This section describes a search for the biaxial strain in the (0001) plane that brings the density of Si6GeSn2C7 (P3m1) to 4.489 g/cm³, within 0.008 g/cm³. All runs use GFN1-xTB in tblite. Calculations are available only at the following settings: 0, +0.8, +1.6 and +2.4 %.

At 0 %, the starting point, the calculation returns 4.540 g/cm³. With the value too high, the relation that stretching a crystal usually lowers its density determines the side on which to continue. The run at +1.6 % returns 4.433 g/cm³. On a linear estimate from the last two runs, the target lies near +0.76 %. The closest setting available is +0.8 %, and the result there is 4.486 g/cm³. As this lies within the tolerance, the search terminates here.

A complete record of the runs described above, in the order of execution, is given below.

| strain (%) | density (g/cm³) |
|---|---|
| 0 | 4.540 |
| 1.6 | 4.433 |
| 0.8 | 4.486 |